### Strain along [1-100] under uniaxial stress as a route to a target volume per atom in Al2GaAs3 (P3m1)

Calculations with MS2 in GPAW serve to find the strain along [1-100] under uniaxial stress that brings the volume per atom of Al2GaAs3 (P3m1) to 22.783 Å³, to within 0.020 Å³. Calculations are available only at -1.6, -0.8, 0, +0.8 and +1.6 %, so the answer must be chosen from these settings.

A first calculation at 0 % yields 22.965 Å³.

Because stretching a crystal usually gives it more volume, a value that is too high calls for a move to -1.6 %. That setting gives 22.778 Å³.

The target of 22.783 Å³ is thereby reached within the tolerance, after two runs in total.